**Controlling the volume per atom of CoRu5 (P-3m1) through the biaxial strain in the (0001) plane**

To determine the biaxial strain in the (0001) plane at which CoRu5 (P-3m1) attains a volume per atom of 13.92 Å³, within 0.06 Å³, a series of PBE calculations was carried out in VASP 6.6.1. Calculations are available only at -3, -1.5, 0, +1.5 and +3 %, so the search is confined to these settings.

Starting at 0 %, the calculation gives 13.33 Å³.

Because stretching a crystal usually gives it more volume, a result that is too low points to the side of the range where +3 % lies, and the run at that setting gave 13.90 Å³.

This is close enough to the target of 13.92 Å³, and the search ended after two runs.